Among 12 crystals of space group R-3, a crystal with a longitudinal speed of sound of 2.892 km/s, within 0.200 km/s, is sought. Calculations with SevenNet-0 in SevenNet are carried out for one candidate after another. Below, the mean atomic mass, already known for every candidate, is listed.

```
candidate  mean atomic mass (u)
Ta3RuO8                      64
InFeO3                       44
NaAuC2N2                     45
Hf3Au4                      189
Na8HfO6                      31
AlInO3                       38
Ir3RuO8                      67
La2SnPbO6                    70
Ca3MgTe8                     97
Al2O3                        20
Nb3RuO8                      42
RbAuC2N2                     56
```

In the earlier results for crystals of space group R-3, the longitudinal speed of sound was mostly lower for crystals whose mean atomic mass is higher. This trend guided the order in which candidates were examined.

InFeO3 is calculated first. A longitudinal speed of sound of 6.396 km/s is obtained.

A crystal with a higher mean atomic mass is required, as the last value is too high. Ca3MgTe8, whose mean atomic mass is 97 u, yields 2.863 km/s.

The target of 2.892 km/s is matched within the tolerance by this crystal, and the search was closed after two runs.